### TiN (rock salt): mean nearest-neighbour distance against thickness of a film with (001) faces

TiN (rock salt): which thickness of a film with (001) faces gives a mean nearest-neighbour distance of 2.0940 Å, to within 0.0010 Å? Calculations with SevenNet-l3i5 in SevenNet should answer this. Only 6.3, 10.5, 14.7 and 18.9 Å can be run, and nothing else is available.

First run at 6.3 Å: 2.0736 Å. A value below the target at the end of the range leaves only one direction open. The run with 10.5 Å comes next and gives 2.0848 Å. The change was in the right direction but too small. Continued to 14.7 Å, which gives 2.0878 Å. Still short of the target after the last step, so further in the same direction, to 18.9 Å. Result: 2.0943 Å. This is close enough to 2.0940 Å, so the search ends here, after four runs.